Sought: a crystal among 13 crystals that contain magnesium with a band gap of 1.26 eV, to within 0.20 eV. Calculations use PBEsol in VASP, one candidate after another. Earlier calculations supply the mean nearest-neighbour distance for all candidates, which are listed here.

| candidate | mean nearest-neighbour distance (Å) |
|---|---|
| MgC2 (P4_2/mnm) | 1.552 |
| MgCdAsCl (P-6m2) | 2.625 |
| MgBeCd2Te4 (P3m1) | 2.664 |
| Li4MgZn3As4 (P-43m) | 2.562 |
| Mg4Cd4Te5Se3 (Pm) | 2.676 |
| Sr4LiMg (I422) | 3.585 |
| Mg5Hg (P2/m) | 2.999 |
| Mg4AsBr4Cl (P-6) | 2.578 |
| Mg3PbTe2Se2 (Cm) | 2.670 |
| Mg4OF6 (P4_2/nmc) | 2.007 |
| Mg5TeSeS3 (Imm2) | 2.514 |
| Mg2ZrTiO6 (P4mm) | 1.918 |
| Mg3ZnSi2O8 (Pmc2_1) | 1.763 |

Within crystals that contain magnesium, mean nearest-neighbour distance and band gap mostly move in opposite directions in earlier results, with a larger mean nearest-neighbour distance giving a smaller band gap. This guides which candidate comes next.

1. The search starts with Mg2ZrTiO6, which gives 2.85 eV.
2. Since the value is too high, Mg5TeSeS3 follows, with its larger mean nearest-neighbour distance of 2.514 Å. The result is 1.70 eV.
3. Linear estimate from the last two results: a mean nearest-neighbour distance of about 2.742 Å. The closest remaining candidate is Mg4Cd4Te5Se3, at 2.676 Å, giving 1.09 eV.

This crystal is the one that was looked for, so the search ends here.